# NbAlO4 (P-4m2): the pressure required for a prescribed minimum direct gap

Calculations at the PBE0@PBE level in GPAW were used to locate the pressure at which NbAlO4 (P-4m2) attains a minimum direct gap of 5.11 eV, to within 0.01 eV. The crystal structures used in these calculations had previously been relaxed at the PBE level. Runs can be carried out only at 0, 5, 10 and 20 GPa, with no intermediate settings.

We began at 0 GPa, which yields 4.90 eV. With the first run placed at one end of the range of settings and its result too low, all remaining candidates lie on a single side. Among them, 10 GPa comes next, and it gives 5.02 eV. From a straight line through the last two points, the target should lie at roughly 17.5 GPa. The run at 20 GPa, the nearest setting available, yields 5.11 eV. The result lies close enough to 5.11 eV to fall within the tolerance, and no further runs are needed.